### A screen of films that contain indium by ionisation energy

Among 10 films that contain indium, we look for one with an ionisation energy of 5.979 eV, within 0.040 eV, calculating each candidate separately with LDA in CP2K 2026.2. Before these calculations, all structures were relaxed with r2SCAN.

The table lists the band gap of each candidate, taken from earlier calculations.

| candidate | crystal structure | film | band gap (eV) |
|---|---|---|---|
| InAgS2(010) | Pna2_1 | 8.2 Å | 1.2 |
| Al2GaInN4(010) | Cm | 8.1 Å | 1.5 |
| YSc2InN4(100) | I4/mmm | 11.6 Å | 0.9 |
| In5Sb3P2(100) | Imm2 | 8.9 Å | 0.9 |
| AlGaInAs3(10-10) | P6_3mc | 7.1 Å | 0.9 |
| In5AsP3N(010) | Imm2 | 8.2 Å | 0.3 |
| InAgSe2(110) | I-42d | 4.3 Å | 1.8 |
| Al2InP3(100) | Imm2 | 4.0 Å | 2.2 |
| GaIn3Te2Se2(100) | C2 | 4.1 Å | 1.3 |
| Al2GaInSb4(010) | Cm | 4.4 Å | 1.2 |

For films that contain indium, earlier results suggest that the band gap and the ionisation energy tend to rise together. Candidates with a larger band gap are therefore expected to have a higher ionisation energy.

We start with YSc2InN4(100), which gives 4.158 eV. The result lies below the target. The next candidate therefore has a larger band gap: Al2InP3(100), at 2.2 eV, which gives 6.057 eV. Too high. A smaller band gap should help, so InAgSe2(110) (1.8 eV) comes next and yields 6.001 eV. This crystal is the one that was looked for, and the search ends here.